**Adjustment of strain along [010] under uniaxial stress toward a set minimum direct gap for AlGa3O6 (Cm)**

At which strain along [010] under uniaxial stress does the minimum direct gap of AlGa3O6 (Cm) come to 2.27 eV, within 0.01 eV? This was answered with PBEsol+D3 calculations in SIESTA. Structure relaxation had been done earlier with PBE. Runs were possible only at -1.6, -0.8, 0, +0.8 and +1.6 %.

Run 1 was made at 0 % and gave 2.33 eV. Since the result was too high and the direction was not yet known, a run at +1.6 % was added. It returned 2.26 eV. As this lay within the tolerance, the search stopped here, having used two runs. Interpolated between runs, the setting for exactly 2.27 eV was about +1.371 %.